### Picking one of the crystals of space group I-4 that contain sulfur to match a lattice parameter c

Target: lattice parameter c equal to 11.26 Å within 0.09 Å, among 12 crystals of space group I-4 that contain sulfur. Method LDA, code SIESTA, one candidate per run.

Candidates with their known mean atomic mass:

```
candidate	mean atomic mass (u)
Cu2ZnSnS4	54.93
ZnAg2GeS4	60.25
AlGaCu2S4	44.00
In2AgAuS4	82.84
CuAg2PS4	54.81
LiGeBS4	31.23
LiCdPS4	39.79
In2CuAgS4	66.16
ZnAlCdAgS4	55.11
Al2CuAgS4	44.20
CuAu2PS4	77.09
Li2CuPS4	29.58
```

In crystals of space group I-4 that contain sulfur, the mean atomic mass and lattice parameter c have mostly moved together in earlier results: a higher mean atomic mass, a larger lattice parameter c. That is used to pick the next candidate.

1. First candidate: ZnAlCdAgS4, with a lattice parameter c of 10.69 Å.
2. That is below target. Next is In2CuAgS4, with a higher mean atomic mass of 66.16 u. Result: 11.26 Å.

That is close enough to 11.26 Å to be within the tolerance, so this crystal is the one sought.